A search of crystals of space group R3m for a specified c-axis thermal expansion coefficient at 300 K

Using PBEsol in VASP, the c-axis thermal expansion coefficient at 300 K is calculated for one candidate after another, in order to find which of 12 crystals of space group R3m reaches 4.55 ×10⁻⁶/K within 0.20 ×10⁻⁶/K.

Earlier calculations give the following values of bulk modulus for the candidates.

```
candidate,bulk modulus (GPa)
Ga3AlAs4,70.2
AlGa3P4,85.6
Zn2TeSe,56.5
ZnBeS2,86.2
AlBSbN,115.3
InBSbN,96.1
RbIO3,27.6
AlBAs2,90.3
GaBAs2,91.8
GaInP2,73.3
AlBP2,108.0
GaInAs2,60.6
```

The choice is guided by earlier results for crystals of space group R3m: where the bulk modulus is higher, the c-axis thermal expansion coefficient at 300 K mostly takes a smaller value. The first candidate is Zn2TeSe, whose c-axis thermal expansion coefficient at 300 K comes out as 7.04 ×10⁻⁶/K. The result lies above the target. The next choice is therefore GaInAs2, whose bulk modulus of 60.6 GPa is higher. Its result is 5.92 ×10⁻⁶/K. The value is too high. Taking Ga3AlAs4 next, whose bulk modulus is 70.2 GPa and thus higher, gives 5.65 ×10⁻⁶/K. The last two results, joined by a straight line, point to a bulk modulus of about 109.3 GPa. The nearest candidate left is AlBP2 (108.0 GPa), which gives 1.79 ×10⁻⁶/K. A straight line through the last two results puts the target at a bulk modulus of about 81.0 GPa. Of the crystals left, AlGa3P4 comes nearest, with 85.6 GPa. It gives 4.57 ×10⁻⁶/K. This crystal therefore satisfies the condition, and the search ends after five runs.